I sought the pressure at which the maximum zone-centre phonon frequency without LO shift of V2O5 (Pmmn) reaches 1040.1 cm⁻¹ within 0.6 cm⁻¹, using r2SCAN+D3(BJ)-ATM calculations in the unnamed plane-wave code. Calculations can be carried out only at the following settings: 0, 0.5, 1 and 2 GPa.

The first run, at 0 GPa, gave 1048.0 cm⁻¹.

Starting from an extreme setting gave a value that was too high. With every remaining setting on one side, 0.5 GPa was tried next, and the result was 1043.7 cm⁻¹.

The last two runs, joined by a straight line, point to about 0.92 GPa. At 1 GPa, the closest available setting, I obtained 1040.2 cm⁻¹.

This is close enough to 1040.1 cm⁻¹ to fall within the tolerance, so no further runs were needed.